# Choosing among crystals that contain rhodium by heat capacity at 300 K

Which crystal has a heat capacity at 300 K of 23.2 J/(K·mol of atoms), within 0.1 J/(K·mol of atoms)? There are 10 crystals that contain rhodium to choose from. We calculate the heat capacity at 300 K for one at a time, with PBEsol in VASP 6.6.1. For every candidate we already know the mean atomic mass. The table gives it.

\begin{tabular}{lrr}
\hline
candidate & structure & mean atomic mass (u) \\
\hline
CaRh2P2 & I4/mmm & 62 \\
Sc2Al5Rh & I4/mmm & 41 \\
SrRh2P2 & I4/mmm & 71 \\
KRh2P2 & I4/mmm & 61 \\
InCu3Rh2O6 & C2/m & 51 \\
BaRh2P2 & I4/mmm & 81 \\
Al2CuRh & Heusler & 55 \\
AgRh3 & Cu3Au type & 104 \\
Pd3Rh & Cu3Au type & 106 \\
PdRh3 & Cu3Au type & 104 \\
\hline
\end{tabular}

To choose, we look at earlier results for crystals that contain rhodium. There, a higher heat capacity at 300 K mostly goes with a higher mean atomic mass. Start with BaRh2P2. Its heat capacity at 300 K is 23.5 J/(K·mol of atoms). The value exceeds the target. Next is SrRh2P2, with a lower mean atomic mass, namely 71 u. The calculation gives 23.5 J/(K·mol of atoms). This is too high. So we pick a crystal with a lower mean atomic mass: CaRh2P2, with 62 u. It gives 23.4 J/(K·mol of atoms). Draw a straight line through the last two points. It meets the target near a mean atomic mass of 44 u. The closest remaining candidate is Sc2Al5Rh (41 u). The result is 23.2 J/(K·mol of atoms). So this is the crystal we wanted. The search took four runs.